For GaInCu2O4 (P2/m), which strain along [100] under uniaxial stress gives a volume per atom of 11.91 Å³, within 0.01 Å³? We answer this with calculations in VASP, using LDA. Only the settings -3, -2, -1 and 0 % are available for calculation.

A first calculation at -1 % yields 11.85 Å³.

As things stand the result is too low. We know that stretching a crystal usually gives it more volume, and this points towards 0 %. That setting gives 11.91 Å³. The result falls within the tolerance, so no further runs are needed. In all, two runs were made.